The task is to find the shear strain between [0001] and [1-100] at which the band gap of Ba3ZrTi2O9 (P-3m1) reaches 2.02 eV, within 0.01 eV. Calculations with PBEsol in Quantum ESPRESSO 7.5 answer it. The search is limited to 0, +1.5, +3 and +4.5 %. Runs cannot be made at any other setting.

At +1.5 %, the first calculation gives 2.10 eV. That is too high. The direction is not yet known. A second run goes at +4.5 %. It gives 2.02 eV. This is within the tolerance. The search ends.